The objective is a minimum direct gap of 5.05 eV for MgSiO3 (R3c), to within 0.01 eV, by adjusting the strain along [1-100] under uniaxial stress. Each run is a revPBE calculation in VASP 6.6.1. Only the following settings can be evaluated: -2.4, -1.6, -0.8 and 0 %.

The first run, at −0.8 %, gives 4.99 eV. The value is too low, and one run alone does not indicate the direction of change. A second run at −2.4 % gives 5.04 eV. The result is close enough to the target, and the search stops after two runs.